Which of 8 crystals that contain sulfur has a minimum direct gap of 0.45 eV, within 0.05 eV? The minimum direct gap is calculated for one candidate at a time, with AM05 in VASP 6.6.1. The calculations use structures that had previously been relaxed with PBEsol. For all candidates, the mean atomic mass is known in advance:

| candidate | structure | mean atomic mass (u) |
|---|---|---|
| Ga2Cu2Te3S | C2 | 85.17 |
| ZnCdSeS | P3m1 | 72.21 |
| ScAgS2 | R3m | 54.24 |
| CdS | wurtzite | 72.23 |
| ZnCd3S4 | Cm | 66.36 |
| Ge3Te2S | Cm | 84.19 |
| BaCa2S3 | P-3m1 | 52.28 |
| Zn4PbS5 | R3m | 62.90 |

Earlier results for crystals that contain sulfur show that those with a higher mean atomic mass mostly have a smaller minimum direct gap. This guides the choice of the next candidate.

For CdS, taken first, the result is 1.22 eV.

The value is above the target, which points to a higher mean atomic mass. Accordingly, Ga2Cu2Te3S (mean atomic mass 85.17 u) is calculated and gives 0.47 eV.

Since this is within the tolerance, this crystal is the one that was looked for.